Our question concerns MgSiO3 (R-3): what biaxial strain in the (0001) plane brings its mean nearest-neighbour distance to 1.828 Å, give or take 0.003 Å? To find out, we run PBE calculations in ABINIT. The calculations in this exercise can only be run at the following settings: -3, -1.5, 0, +1.5 and +3 %.

A first run at +1.5 % gives a value of 1.845 Å. Since the value is too high and stretching a crystal usually moves its atoms apart, there is no need to test settings on the other side. The next run, at -1.5 %, produces 1.813 Å. Fitting a straight line through the last two runs, we expect the target at about -0.1 %, so the next run is at 0 %, the nearest possible setting. It gives 1.829 Å. This meets the target of 1.828 Å within the tolerance, and the search is complete.